**Screening films that contain arsenic for a given work function**

We have 10 films that contain arsenic and want one with a work function of 4.87 eV, give or take 0.02 eV. The work function is calculated with LDA, using VASP, for one crystal at a time.

The following table gives the mean nearest-neighbour distance for each candidate, as obtained in earlier calculations.

| candidate | crystal structure | film | mean nearest-neighbour distance (Å) |
|---|---|---|---|
| SbAs(11-20) | R3m | 4.0 Å | 2.68 |
| Sn2Sb3As5(11-20) | – | 10 Å, Sn at the surface | 2.72 |
| Mo3AsP2(10-10) | – | 8 Å, As at the surface | 2.38 |
| Cu3PdAs2(001) | P-4m2 | 11.8 Å | 2.51 |
| AlCoNiAs(010) | Pmc2_1 | 17.1 Å | 2.29 |
| TaNbAsP(100) | Imm2 | 10.0 Å | 2.48 |
| YAs(001) | rock salt | 17.5 Å | 2.82 |
| InPt2As(100) | Pmn2_1 | 7.4 Å | 2.50 |
| InPd2As(100) | Pmn2_1 | 5.3 Å | 2.49 |
| SrAgAs(11-20) | P6_3/mmc | 6.7 Å | 2.71 |

For films that contain arsenic, earlier results give a useful rule: the mean nearest-neighbour distance and the work function mostly move in opposite directions, so a larger mean nearest-neighbour distance points to a smaller work function. We let this guide the search. The search starts at YAs(001), and the work function we obtain is 4.37 eV. The result is below the target, so the next candidate should have a smaller mean nearest-neighbour distance. We take TaNbAsP(100), whose mean nearest-neighbour distance is 2.48 Å, and get 4.86 eV. So this crystal fits the target within the tolerance, and we stop here.